The volume per atom of 10 crystals of four elements is not yet known. One with 14.7 Å³, within 0.6 Å³, is wanted. They are calculated one at a time with PET-OMat-S in UPET 0.3.1.

The candidates and their known mean atomic mass are as follows:

| candidate | structure | mean atomic mass (u) |
|---|---|---|
| SrAg2BiP | I4mm | 108.7 |
| Cr4AlCuS8 | F-43m | 39.6 |
| Sr2NiReO6 | I4/m | 51.6 |
| La2AlRuO6 | I4/m | 50.2 |
| YScAl2N4 | Pmmm | 30.5 |
| La2ZnSiO6 | P4/mmm | 46.7 |
| CaHgGeSe3 | P-6 | 91.7 |
| CoNi7SiGe7 | Cm | 62.9 |
| Sr2CdTeS6 | I4/m | 60.8 |
| Al5GaAs2N4 | P31m | 34.2 |

In crystals of four elements, mean atomic mass and volume per atom mostly rise together, according to earlier results. So a higher mean atomic mass points to a larger volume per atom. This guides the choice.

The first candidate is Cr4AlCuS8. Its volume per atom comes out at 17.6 Å³. That is too high. The next candidate has a lower mean atomic mass. It is YScAl2N4, at 30.5 u, and it gives 11.2 Å³. A linear estimate from the last two results gives a mean atomic mass of about 35.5 u. The nearest remaining candidate is Al5GaAs2N4, with 34.2 u. Its result is 14.4 Å³. This is the crystal sought. The search took three runs.